## Adjusting the biaxial strain in the (0001) plane to set the mean nearest-neighbour distance of WS2 (P6_3/mmc)

We look for the biaxial strain in the (0001) plane that brings the mean nearest-neighbour distance of WS2 (P6_3/mmc) to 2.427 Å, with a tolerance of 0.002 Å. The calculations use PBE+D3(BJ) as implemented in VASP 6.6.1. The choice is restricted to the settings 0, +1.5, +3 and +4.5 %, since runs are possible at these values only.

Our first run is at +1.5 % and gives 2.417 Å.

So far the value is too low. Since stretching a crystal usually moves its atoms apart, the next run moves to the side that this points to, with +4.5 %, and gives 2.440 Å.

A straight line through the last two runs reaches the target at about +2.8 %. The nearest available setting is +3 %, which gives 2.428 Å.

Since this lies within the tolerance, no further runs are needed.